## Selecting from crystals that contain tellurium by maximum zone-centre phonon frequency without LO shift

We calculate the maximum zone-centre phonon frequency without LO shift of 9 crystals that contain tellurium one after another, with LDA in CP2K, until one lands within 2 cm⁻¹ of 196 cm⁻¹. Earlier calculations supply the volumes per atom listed here for all candidates.

| candidate | structure | volume per atom (Å³) |
|---|---|---|
| SnSb2Te4 | R-3m | 31.14 |
| GaSbTe3 | R3m | 28.39 |
| ZnCu2GeTe4 | I-42m | 26.28 |
| Hg2PbTe2S | P3m1 | 33.08 |
| Ga4TeSeS2 | P3m1 | 23.52 |
| SnPb3Te4 | Pm-3m | 31.65 |
| Bi2TeSeS | R3m | 28.04 |
| Cd3TeSe2 | P3m1 | 29.48 |
| GeSnTeSe | R3m | 25.97 |

Among crystals that contain tellurium, earlier results show that a larger volume per atom mostly goes with a lower maximum zone-centre phonon frequency without LO shift. This guides the choice.

We start with Ga4TeSeS2. Its maximum zone-centre phonon frequency without LO shift comes out as 331 cm⁻¹.

The value is too high. Next comes Cd3TeSe2, with a larger volume per atom of 29.48 Å³, and it gives 197 cm⁻¹.

This crystal is the one the search looks for, and the search ends after two runs.